The aim is to find the pressure at which the mean nearest-neighbour distance of Co2CuS4 (spinel) reaches 2.208 Å, within 0.003 Å. This is determined by calculations with PBEsol in the unnamed code. The setting can take only the values 0, 2.5, 5 and 10 GPa, and no others are available for calculation.

Starting at 10 GPa, the calculation gives 2.167 Å.

At this stage the result was too low. It is known that pressure usually brings the atoms closer together. Accordingly, the search moved to 5 GPa, where the calculated value was 2.192 Å.

A straight line through the last two runs reaches the target at about 1.8 GPa. The nearest available setting, 2.5 GPa, gives 2.207 Å.

This satisfies the tolerance. In total the search comprised three runs.

The table below lists each run in the sequence in which it was performed.

```
pressure (GPa)  mean nearest-neighbour distance (Å)
10                                            2.167
5                                             2.192
2.5                                           2.207
```